For MgO (wurtzite), we look for the thickness of a film with (10-10) faces giving an ionisation energy of 5.465 eV, accepting results within 0.003 eV. The calculations use PBEsol in GPAW 26.7.0. Runs are possible at 5.7, 8.6, 11.4 and 14.3 Å and at no other setting.

We start at 8.6 Å, which gives 5.496 eV. This is too high, and one run does not show which way to go, so a second run is made at 14.3 Å. It gives 5.465 eV. The result is close enough to 5.465 eV, and the search stops here after two runs.